Which of the crystals of two elements has the wanted density

The question is which of these 13 crystals of two elements has a density of 15.7 g/cm³, within 0.5 g/cm³. The density is calculated with WC in SIESTA, one candidate at a time.

For each candidate the mean atomic mass is already available, as listed here.

```
candidate    structure  mean atomic mass (u)
FeNi3            Fm-3m                    58
ScSe         rock salt                    62
FeNi           WC type                    57
WMo               Cmmm                   140
InAu         NiAs type                   156
WN             WC type                    99
Ca2Si             Pnma                    36
CoCu         CsCl type                    61
FePt         CsCl type                   125
InCu3            P-3m1                    76
HfTa2      cubic Laves                   180
TaAs         NiAs type                   128
CsH          rock salt                    67
```

For crystals of two elements, earlier results link a higher mean atomic mass to a higher density in most cases. This is used to pick the next candidate. I started with CoCu and got a density of 9.3 g/cm³. The result is below the target, so I moved to a crystal with a higher mean atomic mass, namely FePt at 125 u. It gives 15.1 g/cm³. Linearly, the last two results point to a mean atomic mass near 132 u. The next candidate is TaAs, whose mean atomic mass of 128 u is nearest, and it gives 12.4 g/cm³. The value for TaAs went away from the target despite its mean atomic mass, so that property alone does not settle it. The search goes on from here. Since the value falls short, a candidate with a higher mean atomic mass comes next. That is InAu (156 u), which gives 11.6 g/cm³. InAu broke the rule of thumb and moved the result away from the target, so more than the mean atomic mass is involved. The search continues. To bring the value up, the next candidate has a higher mean atomic mass: HfTa2 (180 u). The result is 15.4 g/cm³. With this result inside the tolerance, the search is complete after five runs.